The question is at which strain along [100] under uniaxial stress the band gap of SiO2 (I4_1/amd) reaches 5.929 eV, within 0.008 eV. I answer it with PBE calculations in VASP. I can run the calculations only at the following settings: -2.4, -1.6, -0.8 and 0 %.

The first run, at 0 %, gives 5.765 eV. I began at the extreme setting of the range. That result fell short of the target, which leaves only the settings on one side. With −0.8 % I get 5.824 eV. The linear estimate from the last two runs is about −2.22 %. The closest setting is −2.4 %. It gives 5.933 eV. That meets the target of 5.929 eV within the tolerance, and the search ends after three runs.